# Finding the biaxial strain in the (11-20) plane that gives MgZnTe2 (P3m1) a chosen band gap

The goal here is to find the biaxial strain in the (11-20) plane at which MgZnTe2 (P3m1) has a band gap of 0.99 eV, within 0.02 eV. We answer this with PBEsol, using VASP 6.6.1. The runs can only be made at the following settings: 0, +1.5, +3 and +4.5 %.

At 0 %, the first run gives a value of 1.26 eV. The first run used a setting at one end of the range, and its value came out too high. Only settings on one side remain, so the next run uses +1.5 %. It gives 1.14 eV. The last two runs define a straight line, which crosses the target at about +3.4 %. At +3 %, the nearest available setting, the result is 1.00 eV. That is close enough to 0.99 eV, and no further runs are needed.